This search looks for the thickness of a film with (110) faces that brings the minimum direct gap of Na2Se (antifluorite) to 2.019 eV within 0.006 eV, using VASP with PBE. Calculations are possible at 4.8, 9.7, 14.5 and 19.3 Å, and at no other settings.

At 19.3 Å, the first calculation comes out at 2.007 eV. With the first run at the end of the range already too low, every remaining candidate lies on one side. The workflow picks 14.5 Å and obtains 2.022 eV. This meets the target within the tolerance. The search took two runs in total.